Search for a target work function among films with (100) faces

Which of 12 films with (100) faces has a work function of 3.7 eV, within 0.1 eV? The work function is calculated with PBEsol in Quantum ESPRESSO, one candidate at a time. For each candidate, the mean nearest-neighbour distance is known from earlier calculations:

| candidate | crystal structure | film | mean nearest-neighbour distance (Å) |
|---|---|---|---|
| NbW3Mo(100) | – | 13 Å, Nb at the surface | 2.664 |
| InPt2As(100) | Pmn2_1 | 7.4 Å | 2.514 |
| Cu3Si(100) | I4/mmm | 7.2 Å | 2.422 |
| TiSi2(100) | Fddd | 3.6 Å | 2.447 |
| K2Au3(100) | – | 7 Å, Au at the surface | 2.939 |
| TaNbN2(100) | Imm2 | 10.1 Å | 2.121 |
| BaNiAgP2(100) | I-4m2 | 6.2 Å | 2.451 |
| Al3Ni2Pt(100) | Cmmm | 6.2 Å | 2.473 |
| SrFePdGe2(100) | I-4m2 | 4.2 Å | 2.536 |
| Nb2SbAsP2(100) | – | 8 Å, Sb at the surface | 2.474 |
| Mn2RuGe(100) | Ama2 | 4.1 Å | 2.473 |
| FeCoB2(100) | Pmn2_1 | 7.5 Å | 1.924 |

Earlier data on films with (100) faces show that the work function is mostly smaller where the mean nearest-neighbour distance is larger. This holds for films with (100) faces and directs the search.

1. For InPt2As(100), the first candidate, the work function comes out as 4.6 eV.
2. The target lies below this value, so NbW3Mo(100), at a larger mean nearest-neighbour distance of 2.664 Å, is calculated next: 3.7 eV.

This is the crystal that was looked for, and the search ends.